### A crystal with the target effective hole mass among crystals that contain indium

To find which of 11 crystals that contain indium has an effective hole mass of 0.67 mₑ within 0.06 mₑ, I calculated the candidates one by one with optB88-vdW in SIESTA.

For reference, the candidates and their minimum direct gap, known from earlier calculations, are:

```
candidate	minimum direct gap (eV)
Al2InN3 (P-3m1)	2.602
NaMn2InSe4 (I-42m)	1.589
InPO3 (R3m)	0.834
AlIn4P5 (R3m)	0.702
YScIn2N4 (Pmm2)	1.209
InBN2 (R3m)	0.824
Ga2In2Se3S (P3m1)	0.311
GaInS2 (R3m)	0.673
GaInS2 (P-6m2)	0.711
AlIn2AsP2 (P3m1)	0.440
NaMn2InS4 (I-42m)	1.772
```

To choose among the candidates, I relied on earlier results for crystals that contain indium: in these, the effective hole mass is mostly larger where the minimum direct gap is larger.

1. Starting with GaInS2 (R3m), I obtain 0.25 mₑ.
2. The value is below the target. Moving to a larger minimum direct gap, I calculated YScIn2N4, whose minimum direct gap is 1.209 eV, and found 0.70 mₑ.

The search therefore ends here, with this crystal as the one sought.